### Selecting from crystals that contain oxygen by longitudinal speed of sound

This example searches 13 crystals that contain oxygen for a longitudinal speed of sound of 6.4 km/s, within 0.1 km/s. Using MACE 0.3.16 with MACE-MPA-0, we calculate the candidates one by one.

Each candidate's volume per atom has been calculated before, and the values are summarised below.

```
candidate    structure  volume per atom (Å³)
SrCaSn2O6         Pmm2                13.832
La4ZrHf3O14       R-3m                14.414
Mg4TeO7          F-43m                13.664
CaNbVO6            P-1                13.581
La4ZrHf2O12        R-3                13.899
Ba4BiPO           I4mm                35.576
Al2CuO4         spinel                 9.740
TaNb2VO8          Cmmm                12.000
IrMoO5            Amm2                13.621
LuAlGa2O6           R3                10.422
GaInAg2O4         P2/m                13.951
CaZnCd2O4        P-42m                15.960
Sc2Ti2O7         Fd-3m                10.901
```

The choice is guided by earlier results for crystals that contain oxygen. In these, a larger volume per atom mostly comes with a lower longitudinal speed of sound.

The search starts with Mg4TeO7, which gives 6.8 km/s.

This is too high, so a crystal with a larger volume per atom comes next: CaZnCd2O4, with 15.960 Å³. It gives 4.8 km/s.

Joining the last two results with a straight line points to a volume per atom near 14.123 Å³. The closest remaining candidate is GaInAg2O4, at 13.951 Å³, which yields 4.9 km/s.

Below the target: a smaller volume per atom is needed, and SrCaSn2O6, at 13.832 Å³, gives 6.4 km/s.

This matches the target within the tolerance, so this crystal is the one we were looking for.